The elastic constant C11 of crystals of four elements: looking for a match

Here, 11 crystals of four elements are candidates for an elastic constant C11 of 465.6 GPa, with a tolerance of 20.0 GPa. Their elastic constants C11 are calculated singly with PET-OMAD-S, run in UPET 0.3.1, until one fits.

For each candidate, the formation energy is already known from previous calculations:

| candidate | structure | formation energy (eV/atom) |
|---|---|---|
| Li2Cd4AuPt | R3m | -0.307 |
| MgAg2SnS4 | I-42m | -0.541 |
| MgCdAgSn | F-43m | -0.020 |
| Ti2MoCN2 | P3m1 | -1.216 |
| Y2AlGa2N5 | I-4m2 | -1.007 |
| AlGa2Sb4As | P-4m2 | 0.043 |
| CdSnBiSb | R3m | 0.054 |
| BaCaPd4Sb4 | I4/mmm | -0.625 |
| TiTaNbN3 | P3m1 | -1.432 |
| Zn6Te2SeS3 | P31m | -0.603 |
| Cu2HgPbTe4 | I-42m | -0.052 |

Earlier results for crystals of four elements show that those with a higher formation energy mostly have a lower elastic constant C11, and this guides the choice among the candidates. The first calculation, for Li2Cd4AuPt, yields 125.7 GPa. The result falls short of the target, and the search turns to a lower formation energy. The choice is Ti2MoCN2, at -1.216 eV/atom, which yields 452.6 GPa. With this value close to 465.6 GPa, the search has found its crystal after two runs.